**Finding the pressure that gives Mg3ZnO4 (R-3m) its wanted lattice parameter a**

For Mg3ZnO4 (R-3m), we search for the pressure that brings the lattice parameter a to 3.0265 Å, within 0.0030 Å. Each run uses SevenNet-l3i5 in SevenNet. Only the settings 0, 3, 6 and 9 GPa are available for a run, and the search stays within them.

We start at 6 GPa and obtain 2.9886 Å. The current result is too low. Since pressure usually shortens the lattice parameters, the next run moves to 3 GPa, which gives 3.0070 Å. The last two runs, joined by a straight line, point to about -0.2 GPa. At 0 GPa, the nearest available setting, we find 3.0268 Å. This lies within the tolerance, so the search stops after three runs.